The goal is a mean nearest-neighbour distance of 2.333 Å for CuSbS2 (Pnma), within 0.001 Å. We look for the strain along [100] under uniaxial stress that gives it. The runs use PBEsol in GPAW. There are runs at -1.5, 0, +1.5 and +3 %. Those are the only settings we can use.

The first run is at 0 %. It gives 2.324 Å.

The value came out too low. What we know is that stretching a crystal usually moves its atoms apart. So +3 % is the sensible next step. It gives 2.333 Å.

That is close enough to the target. The search took two runs.